We look for a crystal with a band gap of 1.934 eV, within 0.100 eV, among 13 crystals of space group Pm that contain nitrogen. Candidates are calculated one at a time with PBE, using the unnamed plane-wave code. The table below lists the volume per atom of every candidate, taken from earlier calculations.

```
candidate   volume per atom (Å³)
GaIn2BN4                   12.36
AlIn5Sb4N2                 27.18
ZrHf2N4                    16.16
ScAlGaInN4                 13.08
ZrSi2N4                    12.44
Si2GeN4                    11.30
HfSi5N8                    11.65
Si4GePbN8                  12.10
Hf5GeN8                    15.60
Sc2GaBN4                   11.80
YGa3N4                     13.30
ZnSnN2                     14.07
AlGa2As2N                  18.80
```

Earlier results for crystals of space group Pm that contain nitrogen show that those with a larger volume per atom mostly have a smaller band gap. This guides the choice of candidates.

1. The search begins with ZrSi2N4. Its band gap is 2.137 eV.
2. Since the value is too high, the next choice is YGa3N4, with a larger volume per atom of 13.30 Å³. The result is 1.164 eV.
3. This is too low, so the next candidate has a smaller volume per atom: ScAlGaInN4, whose volume per atom is 13.08 Å³. It gives 1.914 eV.

That value is close enough to 1.934 eV, so this crystal is the one sought, found after three runs.